# Tuning the minimum direct gap of SiO2 (P4_12_12) by shear strain between [001] and [110]

At which shear strain between [001] and [110] does the minimum direct gap of SiO2 (P4_12_12) come to 5.47 eV? The tolerance is 0.01 eV. Runs are done with PBEsol in VASP. The choice is limited to 0, +1.5, +3 and +4.5 %. Runs at other settings are not possible.

Starting point: 0 %. Result: 5.55 eV. Run one was at an extreme setting. The value was above the target. Only one direction is left to search. +1.5 % was tried next. Result: 5.54 eV. The value moved toward the target but did not reach it. +3 %, further on, gives 5.52 eV. The last step went the right way but not far enough. The next run is at +4.5 %. It gives 5.47 eV. This lies within the tolerance. The search ends.